The search covers 15 crystals of three elements, looking for one with a Young's modulus of 146.0 GPa, within 9.0 GPa. Each candidate is calculated separately with PET-OMat-S in UPET 0.3.1. Earlier calculations give the mean nearest-neighbour distance of each candidate, as listed below.

```
candidate           mean nearest-neighbour distance (Å)
Be3BiN (Pmmm)                                      1.97
Nb6SiPb (Pm-3)                                     2.62
AlMo4C3 (P6_3/mmc)                                 2.21
SrZrNi10 (P6/mmm)                                  2.47
Co2NiPd2 (R3m)                                     2.53
Ta4PC3 (Pm-3m)                                     2.32
Al2NiAg (C2/m)                                     2.56
RbOs2S6 (Fd-3m)                                    2.48
Ti2ZnSi (Pmmm)                                     2.74
Ti2NbAl5 (Pmm2)                                    2.75
Ga2Cu3Ag (P3m1)                                    2.62
EuMnO2 (R-3m)                                      2.37
InAuSn2 (P-3m1)                                    2.93
MgCdAg2 (Heusler)                                  2.91
Hf3VO8 (C2/m)                                      2.02
```

Earlier results for crystals of three elements show that those with a larger mean nearest-neighbour distance mostly have a lower Young's modulus. This guides the choice of the next candidate.

For AlMo4C3, the first candidate, the result is 294.7 GPa.

Since the result is too high, the search turns to Ti2ZnSi, whose mean nearest-neighbour distance is larger at 2.74 Å. Its result is 119.9 GPa.

The result lies below the target. We move to a crystal with a smaller mean nearest-neighbour distance, Nb6SiPb (2.62 Å), and get 147.2 GPa.

That matches the target of 146.0 GPa within the tolerance, so the search ends with this crystal.